This memo reports a search among 9 films that contain tantalum for one with a surface energy of 0.5 J/m², to within 0.1 J/m². Candidates are calculated one after another with MACE-MPA-0 using MACE. Below are the candidates with their mean nearest-neighbour distance, obtained in earlier calculations.

| candidate | crystal structure | film | mean nearest-neighbour distance (Å) |
|---|---|---|---|
| Ta2NbSi6(001) | C222 | 13.2 Å | 2.5982 |
| Ta2O5(100) | Cmmm | 3.9 Å | 1.8918 |
| Ba2TaBiO6(010) | C2/m | 6.1 Å | 2.1282 |
| TaNb2C3(001) | I4/mmm | 13.4 Å | 2.1804 |
| TaMo(010) | Cmmm | 7.0 Å | 2.7486 |
| TaNb2Al9(001) | Immm | 11.5 Å | 2.6737 |
| Hf2TaC3(001) | I4/mmm | 6.9 Å | 2.2584 |
| Ta2NbN3(010) | Amm2 | 7.3 Å | 2.1364 |
| Li2TaNbO6(010) | Amm2 | 13.1 Å | 1.9118 |

Among films that contain tantalum, a larger mean nearest-neighbour distance has mostly gone with a higher surface energy in earlier results, and the search uses this as a guide.

1. Hf2TaC3(001) was calculated first and gives 2.1 J/m².
2. With the result too high, the search moves to Ta2O5(100), whose mean nearest-neighbour distance is 1.8918 Å, a smaller value. It yields 0.5 J/m².

Ta2O5(100) meets the target with 0.5 J/m², after two runs.